Exercise: screening films with (010) faces that contain phosphorus for a chosen ionisation energy

The task is to find, among 12 films with (010) faces that contain phosphorus, a crystal whose ionisation energy is 5.309 eV within 0.020 eV. I run PBEsol in VASP 6.6.1 for one candidate after another. Here is the mean nearest-neighbour distance of each candidate, as known from previous calculations.

```json
[
  {"candidate": "Ga2In2As3P(010)", "crystal structure": "Cm", "film": "8.2 Å", "mean nearest-neighbour distance (Å)": 2.450},
  {"candidate": "Al2In3As3P2(010)", "crystal structure": "Cm", "film": "6.2 Å", "mean nearest-neighbour distance (Å)": 2.442},
  {"candidate": "Al2In2As3P(010)", "crystal structure": "Cm", "film": "10.3 Å", "mean nearest-neighbour distance (Å)": 2.449},
  {"candidate": "AlInAsP(010)", "crystal structure": "Pm", "film": "10.2 Å", "mean nearest-neighbour distance (Å)": 2.432},
  {"candidate": "Al5SbAs3P(010)", "crystal structure": "Cm", "film": "8.1 Å", "mean nearest-neighbour distance (Å)": 2.425},
  {"candidate": "Al2GaIn2P5(010)", "crystal structure": "Cm", "film": "6.0 Å", "mean nearest-neighbour distance (Å)": 2.376},
  {"candidate": "BaPCl(010)", "crystal structure": "Cc", "film": "4.7 Å", "mean nearest-neighbour distance (Å)": 2.521},
  {"candidate": "Ga3AsP2(010)", "crystal structure": "Imm2", "film": "11.7 Å", "mean nearest-neighbour distance (Å)": 2.356},
  {"candidate": "Al5SbAs2P2(010)", "crystal structure": "Imm2", "film": "8.1 Å", "mean nearest-neighbour distance (Å)": 2.415},
  {"candidate": "GaIn2AsP2(010)", "crystal structure": "Imm2", "film": "6.1 Å", "mean nearest-neighbour distance (Å)": 2.451},
  {"candidate": "AlGa2As2P(010)", "crystal structure": "Cm", "film": "7.9 Å", "mean nearest-neighbour distance (Å)": 2.372},
  {"candidate": "Al4AsP3(010)", "crystal structure": "Cm", "film": "7.8 Å", "mean nearest-neighbour distance (Å)": 2.349}
]
```

To pick candidates, I rely on what earlier results show for films with (010) faces that contain phosphorus: those with a larger mean nearest-neighbour distance mostly have a lower ionisation energy. The first candidate is BaPCl(010), and its ionisation energy comes out as 3.742 eV. This is too low, so I take a crystal with a smaller mean nearest-neighbour distance next: Ga3AsP2(010), whose mean nearest-neighbour distance is 2.356 Å. It gives 5.106 eV. I need a higher value, so I go to a crystal with a smaller mean nearest-neighbour distance. For Al4AsP3(010), with 2.349 Å, I get 5.673 eV. After three runs, I have not found the crystal I am looking for. The results so far and the rule that guided the search put its mean nearest-neighbour distance between 2.349 Å and 2.356 Å, but none of the candidates I have not yet tried falls in that range. The closest result was for Ga3AsP2(010), at 5.106 eV.